At which biaxial strain in the (010) plane does the mean nearest-neighbour distance of TiTaN2 (Imm2) reach 2.202 Å, within 0.002 Å? Calculations with PBE in GPAW answer this. The available settings are limited to 0, +1, +2 and +3 %.

The first run, at +3 %, gives 2.224 Å. So far the value is too high. It is known that stretching a crystal usually moves its atoms apart. This points to +1 % as the next setting. The result is 2.203 Å. This matches the target of 2.202 Å within the tolerance. The search stops here.